**Crystals that contain lutetium: looking for a given band gap**

Using WC in Quantum ESPRESSO 7.5, we calculate the band gap of candidates from a set of 8 crystals that contain lutetium, one at a time, until one lies within 0.20 eV of 1.73 eV.

For each candidate, the volume per atom is known from previous calculations:

```
candidate	structure	volume per atom (Å³)
LuIn3	Cu3Au type	23.26
LuHf	WC type	24.01
LuNiSb	half-Heusler	19.68
LuAlP2	P3m1	24.38
LaLuO3	P3m1	14.08
Lu2O3	P-3m1	12.05
LuInN2	P4/mmm	12.83
LuScF6	P-3m1	12.47
```

For crystals that contain lutetium, earlier results suggest that the volume per atom and the band gap move in opposite directions: a larger volume per atom mostly means a smaller band gap. The choice of candidate follows this rule. The search begins with LuHf. Its band gap is 0.00 eV. We are below the target. The next crystal, LuNiSb, has a smaller volume per atom (19.68 Å³) and gives 0.22 eV. That is too low, so we move to a crystal with a smaller volume per atom: LaLuO3, at 14.08 Å³. It gives 4.15 eV. The search stops here with no hit. Judging from the results and the selection rule, the volume per atom of the wanted crystal should lie between 14.08 Å³ and 19.68 Å³, and no candidate left on the list has a volume per atom in that window. For reference, the nearest value came from LuNiSb: 0.22 eV.